The task is to determine the biaxial strain in the (0001) plane that brings the strain normal to the plane of MoSe2 (P6_3/mmc) to -1.18 % ± 0.10 %, by calculations with PBE+D3(BJ) in GPAW 26.7.0. Results can be obtained at -3, -1.5, +1.5 and +3 %, but not at intermediate settings.

The first run, at -3 %, gives 1.28 %. It is established that a crystal that is stretched in a plane usually gets thinner across it. With the value so far too high, the search continues at -1.5 %. The result is 0.64 %.

The last two runs, joined by a straight line, meet the target near +2.8 %. Of the available settings, +3 % is closest. It gives -1.18 %. The search ends here, after three runs. The result is within the tolerance.